The pressure is sought at which the density of CaSnB2O6 (R-3) comes to 4.16 g/cm³, within 0.02 g/cm³. The density is calculated with PBE in VASP. Restriction: the setting is limited to 0, 4, 8, 12 and 16 GPa.

At 0 GPa, the first run gives 4.02 g/cm³.

It is known that pressure raises the density. With the value too low, the search moves to 4 GPa, which gives 4.16 g/cm³.

This is close enough to the target, and the search ends here after two runs.